**On the share of Mg replaced by Be required for a specified cohesive energy in MgC2 (rutile)**

The aim is to determine the share of Mg replaced by Be at which the cohesive energy of MgC2 (rutile) reaches 5.887 eV/atom to within 0.040 eV/atom. The question is addressed through calculations with PBEsol in VASP 6.6.1. The calculations were performed on crystal structures that had first been relaxed with r2SCAN+rVV10. Runs were possible at 0, 25, 50 and 100 % only, and the discussion below is confined to these settings.

At 50 %, the initial calculation yields a value of 5.777 eV/atom. The result is too low. Since one run alone does not indicate the direction in which to proceed, a further calculation follows at 100 %, which yields 5.971 eV/atom. A linear interpolation between the results for 50 % and 100 % suggests that the target of 5.887 eV/atom would be reached at approximately 78 %. These two settings are neighbours, however, and neither yields a result within the tolerance, so the search ends without a match. The closer of them is 100 %, with 5.971 eV/atom.